### Locating the wanted minimum direct gap among crystals that contain selenium

Task: find which of 9 crystals that contain selenium has a minimum direct gap of 0.56 eV, within 0.10 eV. The minimum direct gap is calculated for one candidate at a time with PBE in the unnamed plane-wave code.

From earlier calculations, the candidates have the following values of volume per atom:

```
candidate     structure  volume per atom (Å³)
MgSe          rock salt                  20.9
LiNbSe2        P6_3/mmc                  18.4
Li2Se      antifluorite                  18.1
CaSe          rock salt                  26.4
PbSe          rock salt                  30.1
CdSe        zinc blende                  29.7
BeSe        zinc blende                  17.4
ZnSe        zinc blende                  23.6
CdSe           wurtzite                  29.8
```

Among crystals that contain selenium, earlier results show that a larger volume per atom mostly goes with a smaller minimum direct gap. This guides the choice of candidates.

1. The first candidate is MgSe, with a minimum direct gap of 2.40 eV.
2. Since the value is too high, the next candidate is CaSe, whose volume per atom is larger (26.4 Å³). Result: 3.00 eV.
3. For CaSe, the result moved the wrong way despite its volume per atom, so the rule of thumb is not exact. The search goes on. To lower the result, PbSe is tried, with a larger volume per atom of 30.1 Å³. It gives 0.43 eV.
4. The last two results give a linear estimate of about 29.9 Å³ for the volume per atom, so CdSe (wurtzite), at 29.8 Å³, is next. It gives 0.54 eV.

With this crystal the target 0.56 eV is met, and the search ends after four runs.